Our target is a width of the top valence band of 1.9 eV, within 0.1 eV, among 8 crystals of space group P6_3/mmc. Candidates are calculated one at a time with PBE+D3(BJ) in the unnamed plane-wave code.

The table below gives the mean atomic mass of each candidate, which is known beforehand.

```
candidate  mean atomic mass (u)
WSe2                        114
InSe                         97
MoTe2                       117
BN                           12
WS2                          83
GaSe                         74
GaS                          51
MoS2                         53
```

Among crystals of space group P6_3/mmc, a higher mean atomic mass has mostly gone together with a smaller width of the top valence band in earlier results. This trend guides which candidate we try next. The search starts with WSe2, which gives 1.5 eV. Since the value is too low, the next candidate should have a lower mean atomic mass. We chose WS2, with 83 u, and found 1.9 eV. That result lies within the tolerance, which makes this crystal the one sought. The search took two runs in total.